Calculations with LDA in VASP are used to find the thickness of a film with (100) faces at which VO2 (P4_2/mnm) has a surface energy of 1.241 J/m², within 0.010 J/m². Runs are available only at the following settings: 4.5, 6.8, 9.1 and 11.3 Å.

Starting at 11.3 Å, the run returns 0.990 J/m². With the first run at an end of the range and its value too low, only one direction is left to explore. The workflow continues with 6.8 Å: 1.094 J/m².

The last step went the right way but not far enough. The next run goes further, to 4.5 Å, and gives 1.238 J/m². With this result inside the tolerance, the workflow finishes after three runs.

Each run mentioned so far is listed below, ordered by the time it was made.

| thickness (Å) | surface energy (J/m²) |
|---|---|
| 11.3 | 0.990 |
| 6.8 | 1.094 |
| 4.5 | 1.238 |